Screening of crystals that contain aluminium for a target formation energy

Question: which of 13 crystals that contain aluminium has a formation energy of -0.27 eV/atom, within 0.04 eV/atom? The formation energy is calculated with PBEsol in VASP, one candidate at a time.

For each candidate, the mean nearest-neighbour distance from earlier calculations is as follows.

| candidate | mean nearest-neighbour distance (Å) |
|---|---|
| Al3PtRhRu (P4mm) | 2.5625 |
| Zn2Al3InSe8 (C2) | 2.4279 |
| TiNbAl3Co3 (P-4m2) | 2.6061 |
| Mn2AlB2 (Cmmm) | 1.9919 |
| Ta2NbAl2W3 (C2) | 2.5923 |
| V3Al3P8 (R3) | 2.2736 |
| AlGa4In2Sb7 (Imm2) | 2.6928 |
| AlGaCO (P6_3mc) | 1.9297 |
| ScVAlC (P-6m2) | 2.2886 |
| AlAgW2O8 (P2/c) | 1.8741 |
| AlWMo (I4mm) | 2.6734 |
| Al4CdCo (Pmma) | 2.4623 |
| TaAl5CuMo (P4/mmm) | 2.6732 |

In earlier results for crystals that contain aluminium, mean nearest-neighbour distance and formation energy mostly rise together, with a larger mean nearest-neighbour distance corresponding to a higher formation energy. Candidates are chosen accordingly.

AlGa4In2Sb7 is taken first. Result: -0.09 eV/atom.

The result is too high. TiNbAl3Co3, with a smaller mean nearest-neighbour distance of 2.6061 Å, follows and gives -0.28 eV/atom.

This crystal satisfies the tolerance for the target value -0.27 eV/atom, which ends the search after two runs.